Band gap of AlGaO3 (R32) as a function of biaxial strain in the (10-10) plane

Below, the biaxial strain in the (10-10) plane is varied for AlGaO3 (R32) until its band gap lies within 0.020 eV of 5.134 eV. The calculations were done in the unnamed plane-wave code with r2SCAN. Keep in mind that runs exist for -3.6, -2.4, -1.2 and 0 % only.

A first calculation at 0 % yields 4.960 eV. With the first run at the edge of the range and its value too low, there is just one direction left. We continue with -2.4 % and obtain 5.191 eV. With the target somewhere between the results at -2.4 % and 0 %, the next run goes to -1.2 % and gives 5.091 eV. For the settings available, 5.134 eV cannot be hit. It lies between the results of the neighbouring settings -2.4 % and -1.2 %, and neither is within the tolerance. The nearest result is 5.091 eV, from -1.2 %. Drawing a straight line between the two gives about -1.7 % for the target.